Here we have 10 sheets that contain chromium, and we look for one with an electron affinity of 4.95 eV, within 0.06 eV. The electron affinity is calculated for one candidate at a time with rev-vdW-DF2 in VASP. Before we start, it helps to look at the band gap of each candidate. These values come from earlier calculations:

| candidate | form | band gap (eV) |
|---|---|---|
| CrClO | 2 layers | 0.6 |
| CrBrO | 2 layers | 0.4 |
| CrFeBr6 | single layer | 0.2 |
| CrBr3 | 2 layers | 1.4 |
| CrPS4 | single layer | 0.7 |
| CrCl3 | 2 layers | 1.7 |
| CrGaS2Br2 | single layer | 0.4 |
| CrSBr | 2 layers | 0.3 |
| CrSiTe3 | 2 layers | 0.5 |
| CrWO6 | single layer | 0.1 |

Here is a helpful pattern from earlier results: among sheets that contain chromium, the electron affinity mostly falls as the band gap rises. So we let the band gap guide our choice. The first candidate is CrPS4, which gives 5.19 eV. That is too high, so next we try a crystal with a larger band gap: CrBr3, whose band gap is 1.4 eV. It gives 4.91 eV. We have found our crystal, so the search is finished.